For CaMgF4 (P4/mmm) I look for the biaxial strain in the (100) plane at which the mean nearest-neighbour distance comes to 2.2262 Å, within 0.0010 Å, using PBE calculations in GPAW 26.7.0. The runs I have available cover -2, -1, 0, +1 and +2 % and nothing in between.

Starting at 0 %, I find 2.2479 Å. The value so far is too high. Since stretching a crystal usually moves its atoms apart, I move to -1 %, which gives 2.2363 Å. Drawing a straight line through the last two results, I expect the target near -1.9 %. I take the closest available setting, -2 %, and get 2.2255 Å. This is near enough to 2.2262 Å, and the search is finished.